This search determines the biaxial strain in the (0001) plane that gives ZnNiSn2 (P-3m1) a density of 7.70 g/cm³ within 0.01 g/cm³. Each run is a PBE calculation in VASP. No runs can be made at settings other than -3, -2, -1 and 0 %.

The search begins at −2 %, which gives 7.80 g/cm³. So far the result is too high. It is known that stretching a crystal usually lowers its density. This points to −1 % as the next setting, and it gives 7.70 g/cm³. The value falls inside the tolerance, which ends the search.